The question here is which of 8 crystals of space group Imma has a transverse speed of sound of 1.9 km/s, to within 0.1 km/s. I calculated the transverse speed of sound of the candidates one after another with PET-OMat-S, using UPET 0.3.1. From earlier calculations, I compiled the volume per atom of all candidates, as listed below.

```
candidate	volume per atom (Å³)
MnAlInCo	14.4
YScN2	13.2
Li2PtP2O7	13.0
NbCoAg	15.4
PdReS4	19.9
CoIrW	13.8
NbCrN2	10.0
Mg2SnO4	12.0
```

Within crystals of space group Imma, earlier calculations show that the transverse speed of sound mostly moves against the volume per atom, such that a larger volume per atom means a lower transverse speed of sound. The search followed this trend.

My first calculation was for CoIrW, giving 2.8 km/s. This is too high, so I turned to a crystal with a larger volume per atom: NbCoAg, whose volume per atom is 15.4 Å³. It gave 2.5 km/s. Since the result is above the target, the next candidate was PdReS4, with a larger volume per atom of 19.9 Å³. This gave 1.9 km/s. This crystal is therefore the one I was looking for.